**Finding the biaxial strain in the (110) plane at which SiGe2 (I-4m2) attains a chosen mean nearest-neighbour distance**

I sought the biaxial strain in the (110) plane at which the mean nearest-neighbour distance of SiGe2 (I-4m2) reaches 2.4366 Å within 0.0020 Å, using PBEsol calculations in GPAW. Calculations can be carried out only at the following settings: -2, -1, 0, +1 and +2 %.

The first run, at 0 %, gave 2.4175 Å. It is known that stretching a crystal usually moves its atoms apart. As my value so far was too low, I moved to +1 %, where the calculation gave 2.4274 Å. From a linear estimate through the last two points, the target should lie at roughly +1.9 %. I chose +2 % as the nearest available setting, which gave 2.4374 Å. With this value inside the tolerance, I stopped the search after three runs in total.